Our task is to find, among 11 crystals of space group R-3m, a crystal whose Debye temperature equals 232.7 K within 20.0 K. Calculations with PET-MAD-S 1.6 in UPET are carried out for one candidate at a time. Earlier calculations provide the volume per atom for every candidate. These values are collected below.

```
candidate,volume per atom (Å³)
Zr2Nb2CN3,11.7
SnPb6Se7,29.3
W2Mo5,15.9
ZrHfH4,9.0
Hf5CN4,11.8
VMoC2,9.7
ZnGeN2,9.5
Zr2HfMoF12,18.0
SnPb6Te7,34.8
Zr2Hf2CN3,12.1
Y2Al5N7,10.0
```

Since earlier results for crystals of space group R-3m show that a larger volume per atom mostly accompanies a lower Debye temperature, we let the volume per atom guide the choice. Starting with W2Mo5, we obtain 372.5 K. The value lies above the target, which points to a crystal with a larger volume per atom. For Zr2HfMoF12, with 18.0 Å³, the result is 353.0 K. Assuming a straight-line relation between the last two results, we arrive at a volume per atom of about 31.0 Å³. Taking SnPb6Se7, at 29.3 Å³ the nearest remaining, we find 183.5 K. The closest result of the search was 183.5 K, obtained for SnPb6Se7. It does not complete the exercise, however. The rule applied throughout, combined with the results so far, confines the wanted volume per atom to the interval from 18.0 Å³ to 29.3 Å³, and no untried candidate has a value there. After three runs, the search is ended without a crystal being found.